Search among films that contain tin for a target ionisation energy

This search covers 16 films that contain tin. The target is an ionisation energy of 3.8 eV, within 0.1 eV, calculated with PBEsol in GPAW for one candidate at a time. For each candidate, previous calculations provide the band gap, as shown below.

```
candidate          crystal structure              film  band gap (eV)
GeSn2Te2S(11-20)                P3m1             4.2 Å          0.988
PbSnS2(110)                   P4/mmm             8.7 Å          0.184
SnSiO4(100)                      I-4            13.1 Å          2.546
Si2GeSn(11-20)                   R3m   8.1 Å, H-capped          1.030
SnO2(110)                   I4_1/amd             4.3 Å          1.321
Ge5Sn(010)                      Imm2  12.4 Å, H-capped          0.240
Si3GeSn2(100)                   Imm2   6.1 Å, H-capped          1.025
Na4SnS4(001)                 P-42_1c            10.4 Å          2.105
Si2GeSnC2(010)                    Cm             6.9 Å          0.232
ZnSnAs2(110)                   I-42d             8.3 Å          0.414
CdSnAs2(110)                   I-42d             8.6 Å          0.597
Sn4Pb2Te3Se3(110)               P2/m             7.6 Å          0.484
TiSnSe4(110)                    Imma            10.4 Å          0.462
GeSnPbC(11-20)                   R3m             8.1 Å          0.282
Na2ZnSnO4(010)                  C2/m             6.3 Å          1.283
HfSnS3(010)                     Pnma             3.7 Å          2.005
```

The choice is guided by earlier results for films that contain tin: in these, a larger band gap mostly accompanies a higher ionisation energy.

For the first candidate, Ge5Sn(010), the ionisation energy is found to be 4.2 eV. The result exceeds the target, so the search turns to a smaller band gap. With PbSnS2(110), whose band gap is 0.184 eV, the value is 3.8 eV. With the target at 3.8 eV, this result is close enough, and the search concludes with this crystal.